Which pressure gives RbCl (rock salt) the wanted volume per atom

The question for RbCl (rock salt) is which pressure gives a volume per atom of 35.47 Å³ within 0.20 Å³. Runs with PBE+D3(BJ) in CP2K settle it. We can run the calculation at 0, 0.5, 1 and 2 GPa, but not at any other setting.

The first run, at 0 GPa, gives 36.36 Å³. The value so far is too high. Since pressure lowers the volume per atom, the next run moves to 1 GPa. It gives 34.49 Å³. From the last two runs, a linear estimate gives 0.48 GPa. At 0.5 GPa, the closest available setting, the result is 35.36 Å³. That meets the target of 35.47 Å³ within the tolerance. The search ends after three runs.